### Reaching a chosen maximum zone-centre phonon frequency without LO shift in TiMoN2 (P-3m1) by adjusting pressure

For TiMoN2 (P-3m1), we search for the pressure that yields a maximum zone-centre phonon frequency without LO shift of 579.68 cm⁻¹, allowing a deviation of 2.00 cm⁻¹. Each trial is a calculation with MACE-MPA-0 in MACE. Runs can be made at 0, 5, 10 and 15 GPa, but not at values in between or beyond these.

Starting at 0 GPa, we obtain 547.40 cm⁻¹.

The first run already used a setting at one end of the available range, and its value came out too low. Only settings on one side of it are therefore left to try, so the search moves on to 5 GPa, which gives 563.89 cm⁻¹.

A linear estimate from the last two runs places the target at roughly 9.8 GPa, so the next run is at the nearest available setting, 10 GPa. It gives 579.89 cm⁻¹.

This meets the target of 579.68 cm⁻¹ within the tolerance, and so the search is finished.

The runs described above are gathered in the table that follows, arranged in the order in which they were performed.

```
pressure (GPa),"max. phonon at Γ, no LO shift (cm⁻¹)"
0,547.40
5,563.89
10,579.89
```